Search for the strain along a shortest lattice vector under uniaxial stress at which Hf2Se3S (single layer) reaches a target band gap

It is to be determined at which strain along a shortest lattice vector under uniaxial stress the band gap of Hf2Se3S (single layer) reaches 0.578 eV, within 0.010 eV. This is answered by calculations with PBE in PySCF. Relaxed structures from PBEsol served as input for the calculations reported here. No setting other than -1.6, -0.8, 0, +0.8 and +1.6 % can be used in a run.

Starting at 0 %, the first result is 0.643 eV. As the value exceeds the target and the direction of change is not yet known, a further run at −1.6 % is carried out. It yields 0.499 eV. A linear estimate places the target at about −0.72 %. Since −0.8 % is the nearest setting available, the next run is made there, with a result of 0.573 eV. With this result inside the tolerance, the search is complete after three runs.